Locating a desired electron affinity among films that contain lead

This section looks among 14 films that contain lead for one whose electron affinity lies within 0.06 eV of 4.16 eV. Each candidate was calculated in turn with PBE in CP2K. Earlier calculations give the band gap for every candidate, as shown below.

```
candidate	crystal structure	film	band gap (eV)
Sn4PbTe4Se(100)	I4mm	6.8 Å	0.2
SnPb4Te4Se(11-20)	R3m	4.6 Å	1.1
GePb3C2(11-20)	P3m1	4.0 Å	0.5
Cs2PbCl6(110)	Fm-3m	11.5 Å	1.2
SnPbSeS(11-20)	R3m	4.3 Å	1.4
Pb5SeS4(010)	C2/m	4.3 Å	1.7
MgPbSeS(11-20)	R3m	4.0 Å	2.5
SnPb4S5(100)	I4/mmm	4.2 Å	1.6
Pb3TeSe2(100)	Immm	6.4 Å	1.2
BaSn2PbS4(010)	–	12 Å, Pb at the surface	1.7
YPbPSe(110)	P4/mmm	11.8 Å	0.2
Ba2PbO4(001)	I4/mmm	13.4 Å	1.2
Pb3Se2S(001)	Immm	13.0 Å	1.0
PbCO3(001)	Pnma	17.1 Å	3.1
```

Earlier results for films that contain lead show that those with a larger band gap mostly have a smaller electron affinity, and I used this to guide the choice.

A first calculation for BaSn2PbS4(010) gave 3.18 eV. The value was too low. Pb3Se2S(001) has a smaller band gap (1.0 eV) and gave 3.72 eV. I estimated the required band gap at about 0.4 eV with a straight line through the last two points. GePb3C2(11-20), at 0.5 eV, was the closest match left and gave 4.13 eV. With this result inside the tolerance, this crystal is the one sought, found after three runs.